# Selecting from films that contain oxygen by work function

From a set of 9 films that contain oxygen, a crystal with a work function of 4.32 eV, within 0.07 eV, is to be found. For this, PBEsol calculations in the unnamed plane-wave code are carried out on one candidate after another. The table below lists the mean nearest-neighbour distance of each candidate, as obtained in earlier calculations.

\begin{tabular}{lrrr}
\hline
candidate & crystal structure & film & mean nearest-neighbour distance (Å) \\
\hline
ScWO4(010) & Cmmm & 6.9 Å & 1.97 \\
TiIrO4(010) & Cmmm & 6.4 Å & 1.90 \\
CoNi2O3(001) & Immm & 8.9 Å & 1.96 \\
NaCoO2(11-20) & R-3m & 4.3 Å & 1.95 \\
VO2(100) & P4\_2/mnm & 11.3 Å & 1.84 \\
SrCu2O3(100) & Cmmm & 9.8 Å & 1.98 \\
Ba3IrSeO5(010) & – & 12 Å, Se at the surface & 2.18 \\
IrO2(001) & Pa-3 & 12.2 Å & 1.95 \\
Ba3IrSO5(010) & – & 12 Å, S at the surface & 2.15 \\
\hline
\end{tabular}

For films that contain oxygen, the work function is mostly smaller where the mean nearest-neighbour distance is larger, according to earlier results. This relation informs the selection.

The first crystal taken up is Ba3IrSO5(010), and its work function is found to be 3.93 eV. Since the value falls short of the target, the next candidate should have a smaller mean nearest-neighbour distance. The calculation for ScWO4(010), whose mean nearest-neighbour distance is 1.97 Å, gives 4.55 eV. This is above the target, so a crystal with a larger mean nearest-neighbour distance is taken next. The choice is SrCu2O3(100), whose mean nearest-neighbour distance is 1.98 Å, and it gives 4.31 eV. This crystal is therefore the one sought, and the search ends here.